At which biaxial strain in the (001) plane does the volume per atom of Ba2SnO4 (I4/mmm) reach 16.37 Å³, within 0.04 Å³? This was determined by rigid-ion Morse calculations in LAMMPS. The available settings are limited to -1.6, -0.8, 0, +0.8 and +1.6 %.

The first run, at -1.6 %, gives 16.00 Å³. The result up to this point is too low. Given that stretching a crystal usually gives it more volume, the setting -0.8 % is taken next, and it gives 16.18 Å³. A linear estimate from the last two results places the target near +0.04 %, so the next run is made at 0 %, yielding 16.36 Å³. As this lies within the tolerance around the target value, 16.37 Å³, the search stops here after three runs.